The aim here is to find which of 13 films that contain gallium has a surface energy of 0.84 J/m² within 0.04 J/m², calculating the surface energy with PET-OMAD-S+D3(BJ) in UPET for one candidate at a time.

The table below lists the mean nearest-neighbour distance of each candidate, as known from earlier calculations.

| candidate | crystal structure | film | mean nearest-neighbour distance (Å) |
|---|---|---|---|
| AlGa5N6(10-10) | P31m | 4.8 Å | 1.858 |
| AlGaInP3(11-20) | P3m1 | 8.0 Å | 2.354 |
| Ga4InSb5(11-20) | R3m | 6.6 Å | 2.642 |
| GaAlSb2(100) | P-4m2 | 6.5 Å | 2.633 |
| ScGaN2(100) | Pmn2_1 | 8.3 Å | 1.933 |
| AlGaO3(0001) | R-3 | 13.3 Å | 1.857 |
| Ga5SbAs4(010) | Cm | 8.2 Å | 2.445 |
| Ga5As4P(11-20) | R3m | 6.0 Å | 2.398 |
| AlGaInAs3(010) | Imm2 | 4.1 Å | 2.447 |
| GaAlP2(11-20) | P3m1 | 11.5 Å | 2.321 |
| Sc2GaN3(001) | I4/mmm | 13.2 Å | 2.106 |
| AlGa2As3(010) | Imm2 | 12.1 Å | 2.421 |
| Ga5AsP4(11-20) | R3m | 5.8 Å | 2.330 |

Since earlier results for films that contain gallium mostly pair a larger mean nearest-neighbour distance with a lower surface energy, candidates were chosen with this in mind.

Starting with AlGaO3(0001), the calculation yields 1.55 J/m².

Since the result lies above the target, the next candidate has a larger mean nearest-neighbour distance. It is GaAlP2(11-20), at 2.321 Å, and it gives 1.16 J/m².

To bring the value down, the search moves to a larger mean nearest-neighbour distance and takes AlGaInAs3(010) (2.447 Å), which gives 0.79 J/m².

The two most recent results, joined by a straight line, point to a mean nearest-neighbour distance near 2.430 Å, and AlGa2As3(010), with 2.421 Å the closest of those left, gives 0.92 J/m².

The value is too high, which points to a crystal with a larger mean nearest-neighbour distance, and Ga5SbAs4(010), whose mean nearest-neighbour distance is 2.445 Å, yields 0.87 J/m².

The value is close enough to 0.84 J/m² to identify this crystal as the one sought, after five runs.